This section searches for the biaxial strain in the (0001) plane at which ZnS (wurtzite) has an elastic constant C11 of 140.4 GPa, within 0.7 GPa. The runs use PBEsol in Quantum ESPRESSO. The data set covers -3, -2, -1 and 0 % and no intermediate settings.

First, at −2 %: 136.3 GPa.

At this point the value is too low. To find out which way to go, a run at −1 % is added, and it gives 132.0 GPa.

A linear estimate from the previous two runs gives about −3.0 %. Next comes −3 %, the nearest available setting, with 140.8 GPa.

This is within the tolerance, so the search ends here.